The task is to find the biaxial strain in the (001) plane at which TiSiO4 (P2) has a minimum direct gap of 3.830 eV, to within 0.010 eV. I use PBE+D2 in Quantum ESPRESSO for the runs. The crystal structures used here had been relaxed beforehand with PBE. The workflow only runs at a fixed set of settings, so I can choose among 0, +1.2, +2.4 and +3.6 % and no other values.

I start at 0 %, which gives 3.909 eV. Because the first run, at the end of the range, gave a value that was too high, I could only move in one direction. I chose +1.2 % and obtained 3.832 eV. The value is within the tolerance, which completes the search in two runs.